Matching a target minimum direct gap within crystals that contain germanium

Among 8 crystals that contain germanium, I want one whose minimum direct gap is 4.515 eV, within 0.100 eV. I run B3LYP in VASP 6.6.1, one candidate after another. All structures had been relaxed with PBEsol first. I already have the mean atomic mass for each candidate. It is listed here:

| candidate | structure | mean atomic mass (u) |
|---|---|---|
| Si3Ge5Sn2 | I-4m2 | 68 |
| ZrGe3O8 | Cmmm | 36 |
| Ge2SiN4 | Cc | 33 |
| SiGeN2O | Cc | 29 |
| GePbSeS | R3m | 98 |
| SiGeP2O | Cc | 36 |
| SiGeAs2O | Cc | 53 |
| SiGe3 | P3m1 | 61 |

Earlier results for crystals that contain germanium show that those with a higher mean atomic mass mostly have a smaller minimum direct gap. I use this to choose candidates.

1. Starting with ZrGe3O8: 4.011 eV.
2. Below target. The next choice is SiGeN2O, with a lower mean atomic mass of 29 u, giving 5.792 eV.
3. The last two results, joined by a straight line, point to a mean atomic mass of about 34 u. I pick Ge2SiN4, at 33 u, and get 4.466 eV.

This crystal fits, which ends the search.